Using EAM in LAMMPS, candidates from 10 crystals that contain zirconium are calculated one after the other until one has an elastic constant C44 within 2.0 GPa of 51.6 GPa.

Known mean nearest-neighbour distances of the candidates, taken from earlier calculations:

```
candidate   structure  mean nearest-neighbour distance (Å)
Zr2CuPt        P4/mmm                               2.8250
Zr2Ti3           R-3m                               2.9086
ZrTaW2Mo4        R-3m                               2.7461
ZrNi3      Cu3Au type                               2.6269
Zr2Co3Ni         R-3m                               2.5807
ZrTaCu2          P4mm                               2.6835
ZrAlCu2       Heusler                               2.7048
Zr2Ta3           R-3m                               2.8978
Zr2Ta            P3m1                               2.9510
ZrAl3          I4/mmm                               2.9192
```

Previous data on crystals that contain zirconium link a larger mean nearest-neighbour distance to a lower elastic constant C44 in most cases, and that steers which candidate comes next. For Zr2Ti3, the first candidate, the calculated elastic constant C44 is 21.4 GPa. The result lies below the target, so the search moves to a smaller mean nearest-neighbour distance. ZrAlCu2, at 2.7048 Å, gives 45.0 GPa. A linear estimate from the last two results places the target near a mean nearest-neighbour distance of 2.6478 Å. The closest remaining candidate is ZrNi3 (2.6269 Å), which gives 79.5 GPa. The two most recent results, joined by a straight line, point to a mean nearest-neighbour distance of roughly 2.6899 Å. ZrTaCu2, with 2.6835 Å, is the nearest remaining candidate, and its calculation gave 75.6 GPa. Search closed without a result. The target was 51.6 GPa, and from the completed runs and the search rule the mean nearest-neighbour distance needed falls between 2.6835 Å and 2.7048 Å. For the candidates still untried, every mean nearest-neighbour distance lies outside that range. ZrAlCu2's result of 45.0 GPa came closest.